For TaAl2Ni (I-4m2), which strain along [110] under uniaxial stress gives a Fermi velocity of 3.16 ×10⁵ m/s within 0.01 ×10⁵ m/s? Calculations with PW91 in FLEUR MaX-R8.1 decide. Structures: relaxed with LDA before these calculations. Only the settings 0, +1, +2 and +3 % are available for calculation.

The first run is at 0 % and gives 3.19 ×10⁵ m/s.

Since the first run already sat at an end of the range and came out too high, every remaining candidate lies on one side of it. Next: +2 %. Result: 3.13 ×10⁵ m/s.

The last two runs, joined by a straight line, put the target near +1.0 %. Run at +1 %, the closest available: 3.16 ×10⁵ m/s.

The target is 3.16 ×10⁵ m/s, and this result is within the tolerance. Total: three runs.